At which number of layers does the band gap of MoSe2 (R3m) reach 1.365 eV, within 0.050 eV? HSE06@PBE calculations in GPAW are used to find out. Crystal structures were taken from earlier PBE+D3(BJ) relaxations. Runs are available only at 1, 2, 3 and 5 layers.

We begin at 5 layers and obtain 1.187 eV. The first result, obtained at the outermost setting, is under the target. All remaining settings therefore lie in one direction, and the next run, with 2 layers, gives 1.598 eV. Between 2 layers and 5 layers lies the target, so 3 layers is run and gives 1.378 eV. This is within the tolerance, and the search ends.

The complete set of runs, in the order they were made, appears in the table below.

| layers | band gap (eV) |
|---|---|
| 5 | 1.187 |
| 2 | 1.598 |
| 3 | 1.378 |